Which of 11 crystals that contain copper has a maximum zone-centre phonon frequency without LO shift of 419 cm⁻¹, within 10 cm⁻¹? The maximum zone-centre phonon frequency without LO shift is calculated with PET-OMat-S in UPET, one candidate at a time.

Before starting, look at the mean nearest-neighbour distance of the candidates, which earlier calculations provide:

| candidate | mean nearest-neighbour distance (Å) |
|---|---|
| Al10CuW (R-3) | 2.735 |
| CuI (zinc blende) | 2.625 |
| Cu3W4 (Fmm2) | 2.605 |
| Al4CuRu (P4/nmm) | 2.518 |
| Mn6AlCuC2 (P4/mmm) | 2.063 |
| Cu8Te3SeS4 (Cmm2) | 2.394 |
| MgHfCu2O4 (P-6m2) | 2.060 |
| Cu3AgAs4S4 (Pm) | 2.308 |
| AlCuAg (Pmmm) | 2.614 |
| CoCuSb4 (Fdd2) | 2.552 |
| CrInCoCu (P4mm) | 2.568 |

The choice is guided by earlier results for crystals that contain copper, where a lower maximum zone-centre phonon frequency without LO shift is mostly found together with a larger mean nearest-neighbour distance. The first candidate is Cu8Te3SeS4, with a maximum zone-centre phonon frequency without LO shift of 351 cm⁻¹. Since the result is too low, we pick a crystal with a smaller mean nearest-neighbour distance, namely Cu3AgAs4S4 (2.308 Å), and get 359 cm⁻¹. With the value below the target, Mn6AlCuC2 is chosen for its smaller mean nearest-neighbour distance of 2.063 Å. It yields 718 cm⁻¹. After three runs, the search stops without a match. The results so far and the rule behind the search say that the wanted crystal should have a mean nearest-neighbour distance between 2.063 Å and 2.308 Å. None of the untried candidates falls in that range. The closest result was that of Cu3AgAs4S4, with 359 cm⁻¹.